The target is a maximum zone-centre phonon frequency without LO shift of 816 cm⁻¹ for GaAl3N4 (P3m1), with a tolerance of 1 cm⁻¹. The setting varied is biaxial strain in the (0001) plane. Each run is a PBEsol calculation in VASP. Runs are available only at -1.5, -1, -0.5 and 0 %.

Starting at 0 % gives a value of 806 cm⁻¹.

The first run sat at the edge of the available settings. It came out too low. Settings on only one side are left to try. The run with -1 % gives 817 cm⁻¹.

The search ends here, after two runs. The result is within the tolerance.

The setting for exactly 816 cm⁻¹ is about -0.909 %, by interpolation between runs.